**Finding the biaxial strain in the (001) plane that gives Ni3PtSi4 (Pmc2_1) a target volume per atom**

We look for the biaxial strain in the (001) plane at which Ni3PtSi4 (Pmc2_1) has a volume per atom of 12.607 Å³, within 0.040 Å³, and run PBE calculations in VASP 6.6.1 to find it. The data set contains runs at -3, -1.5, 0, +1.5 and +3 % only.

We start at 0 % and obtain 13.038 Å³.

The value so far is too high. Since stretching a crystal usually gives it more volume, the search moves to −3 %, which gives 12.616 Å³.

With this result inside the tolerance, the search is complete.